ScInN2 (C2/m): minimum direct gap as a function of biaxial strain in the (001) plane

The question addressed was at what biaxial strain in the (001) plane the minimum direct gap of ScInN2 (C2/m) would be 1.458 eV, with a tolerance of 0.008 eV. It was answered by a series of PBEsol calculations in VASP 6.6.1. No settings other than -1, -0.5, 0, +0.5 and +1 % could be used for the runs.

Starting at -1 %, the calculation gave a value of 1.503 eV. Because the opening run sat at an extreme of the range and its result exceeded the target, the search continued from the one side left open. Setting 0 % was tried next and yielded 1.421 eV. Drawing a straight line through the two most recent results gave an estimate of about -0.45 %. At -0.5 %, the nearest setting available, the value was 1.462 eV. This met the target of 1.458 eV within the tolerance, and no further runs were made.